**Matching a target effective electron mass within a set of crystals of three elements**

For 9 crystals of three elements, the effective electron mass is computed candidate by candidate with r2SCAN in the unnamed plane-wave code until one reaches 0.844 mₑ within 0.030 mₑ. All structures had been relaxed with LDA prior to these calculations.

From earlier calculations, the candidates have the following minimum direct gaps:

| candidate | structure | minimum direct gap (eV) |
|---|---|---|
| ZrHfO4 | P-4m2 | 5.00 |
| Zr3HfS8 | P-4m2 | 1.12 |
| GeSn5N8 | I-4 | 0.89 |
| Zr3HfO8 | P-4m2 | 4.76 |
| Si3Ge3N8 | Imm2 | 2.80 |
| NbAsO4 | Cmmm | 0.59 |
| Zr3HfSe8 | P-4m2 | 0.68 |
| Hf5GeN8 | I-4 | 2.01 |
| NbSbO4 | Cmmm | 0.47 |

For crystals of three elements, a larger effective electron mass is mostly found together with a larger minimum direct gap, according to earlier results. Candidates are chosen accordingly.

The first candidate, Zr3HfS8, gives an effective electron mass of 0.200 mₑ.

The value falls short of the target. Zr3HfO8, whose minimum direct gap is larger at 4.76 eV, is calculated next. It gives 0.863 mₑ.

Zr3HfO8 meets the target with 0.863 mₑ (target 0.844 mₑ), after two runs.